### Reaching a chosen density of states near the Fermi level in TaNbN (Cm) by adjusting the share of Nb replaced by V

At which share of Nb replaced by V does TaNbN (Cm) attain a density of states near the Fermi level of 0.492 states/eV per atom, within 0.006 states/eV per atom? r2SCAN calculations in VASP address this. Runs are available at 0, 33.3, 66.7 and 100 % and at no intermediate values.

At 33.3 %, the initial calculation yields 0.428 states/eV per atom. The value falls short of the target. Since a single run gives no direction, we try 100 % next, obtaining 0.495 states/eV per atom.

Agreement with the target of 0.492 states/eV per atom is within the tolerance, which concludes the search after two runs. An interpolation between the runs places the exact value of 0.492 states/eV per atom near 97.0 %.